We searched 10 crystals of three elements for one with a Debye temperature of 608 K, within 10 K, calculating the Debye temperature of each candidate in turn with optB86b-vdW in VASP. The following table lists the mean atomic mass, already known for each candidate.

\begin{tabular}{lrr}
\hline
candidate & structure & mean atomic mass (u) \\
\hline
In4PN3 & P-43m & 66.5 \\
ScAl3N4 & P-43m & 22.7 \\
BaSnO3 & cubic perovskite & 60.8 \\
MgZnO2 & P3m1 & 30.4 \\
Sc2InN3 & P-3m1 & 41.1 \\
TaMoC2 & P4/mmm & 75.2 \\
ScAlN2 & P-4m2 & 25.0 \\
Sc4Al3Ru & Im-3m & 45.2 \\
Al4PN3 & P-43m & 22.6 \\
Sc3AlN4 & P-43m & 27.2 \\
\hline
\end{tabular}

We used a trend seen in earlier results for crystals of three elements: a higher mean atomic mass mostly went with a lower Debye temperature. First, MgZnO2 was calculated, giving a Debye temperature of 468 K. Since the value was too low, the next candidate had a lower mean atomic mass. This was ScAl3N4, with a mean atomic mass of 22.7 u, and it gave 732 K. A linear estimate from the last two results placed the target near a mean atomic mass of 26.3 u. The closest remaining candidate was Sc3AlN4 (27.2 u), which gave 536 K. Drawing a straight line through the last two results gave a mean atomic mass of about 25.5 u for the target. We chose ScAlN2, whose mean atomic mass of 25.0 u was nearest among those left, and obtained 605 K. This was the crystal in question, found after four runs.